**Finding the biaxial strain in the (0001) plane at which Al2SbAs (R3m) reached the band gap we wanted**

The question was at which biaxial strain in the (0001) plane the band gap of Al2SbAs (R3m) would reach 0.33 eV, within 0.01 eV, and we answered it with PBE calculations in FLEUR MaX-R8.1. Only the settings -1.5, -0.75, 0, +0.75 and +1.5 % are admissible for the calculations.

At 0 %, the starting point, the calculation gave 0.37 eV.

That was too high, and from one run we could not tell which way to move, so we ran a second one at +1.5 %. It gave 0.30 eV.

Going by a straight line through the two latest results, the target sat at roughly +0.86 %. The closest setting on offer was +0.75 %, which came out at 0.33 eV.

That fell inside the tolerance, and we were done after three runs.